Using MACE 0.3.16 with MACE-MPA-0, the search determines the pressure at which the mean nearest-neighbour distance of SrCaRu2O6 (P4/mmm) equals 2.102 Å, within a tolerance of 0.002 Å. The available settings are 0, 4, 8 and 12 GPa, and runs at any other setting are not possible.

Starting at 0 GPa, the workflow obtains 2.133 Å. It is known that pressure usually brings the atoms closer together. With the value so far too high, the workflow continues on the side this indicates and calculates 4 GPa, which yields 2.117 Å. The linear estimate from the last two runs is about 7.8 GPa. Taking the nearest available setting, 8 GPa, the calculation gives 2.103 Å. Since the result falls inside the tolerance, the search is complete after three runs.

For reference, the runs described so far are listed below in the order in which they were performed.

| pressure (GPa) | mean nearest-neighbour distance (Å) |
|---|---|
| 0 | 2.133 |
| 4 | 2.117 |
| 8 | 2.103 |